The task is to find, among 8 crystals that contain vanadium, a crystal whose effective hole mass is 1.98 mₑ to within 0.03 mₑ. I run LAK calculations in VASP 6.6.1 for one candidate after another.

Earlier calculations give the band gap of each candidate, listed in the table below.

```
candidate  structure  band gap (eV)
V2MoO8          Cmm2           1.20
Li3VS4         P-43m           2.32
LiV4BiO12        P-1           1.97
Li2VCuS4       P-42m           1.54
V2O5            Pmmn           2.01
V4WMoO16          C2           1.30
V2WO8           Cmm2           1.37
NbVBi2O8       I-4m2           3.18
```

Within crystals that contain vanadium, the earlier data show that a larger band gap usually means a smaller effective hole mass. This guides which crystal I look at next.

My first calculation is for Li2VCuS4, and it gives 1.81 mₑ. That is too low, so I turn to a crystal with a smaller band gap: V4WMoO16, whose band gap is 1.30 eV. It gives 1.93 mₑ. If I draw a straight line through the last two results, the target falls at a band gap of about 1.20 eV. The closest remaining candidate is V2MoO8, at 1.20 eV, and it yields 1.99 mₑ. This crystal meets the requirement, so no further candidates need to be checked.